The net spin moment per atom is to be calculated with PBEsol in FLEUR, one crystal at a time, until one of 12 elemental crystals is found with a value of 2.1 μB, within 0.2 μB.

Earlier calculations give the density of states near the Fermi level for every candidate, as the following table shows.

| candidate | DOS within 0.2 eV of the Fermi level (states/eV per atom) |
|---|---|
| Tb (hcp) | 6.41 |
| Co (fcc) | 1.13 |
| Nd (hcp) | 5.82 |
| Co (hcp) | 0.84 |
| Mn (bcc) | 1.98 |
| Dy (R-3m) | 14.14 |
| Ni (bcc) | 1.74 |
| Fe (fcc) | 1.61 |
| Ni (I4/mmm) | 1.41 |
| Co (P6_3/mmc) | 0.89 |
| Co (Fd-3m) | 1.21 |
| Dy (hcp) | 14.35 |

In earlier results for elemental crystals, those with a higher density of states near the Fermi level mostly also had a larger net spin moment per atom. This trend is used to decide which candidate to try next.

The first run is for Fe (fcc) and gives 0.4 μB. The value is too low, so the search turns to a higher density of states near the Fermi level: Nd, at 5.82 states/eV per atom, gives 4.0 μB. A linear estimate from the last two results places the target near a density of states near the Fermi level of 3.60 states/eV per atom. The closest remaining candidate is Mn, with 1.98 states/eV per atom, which yields 0.7 μB. The search is concluded at this step. Given the rule that guided it and the values obtained, the density of states near the Fermi level sought lies between 1.98 states/eV per atom and 5.82 states/eV per atom. Among the candidates that have not been tried, there is none in this range. For comparison, the closest result was that of Mn, at 0.7 μB, after three runs in total.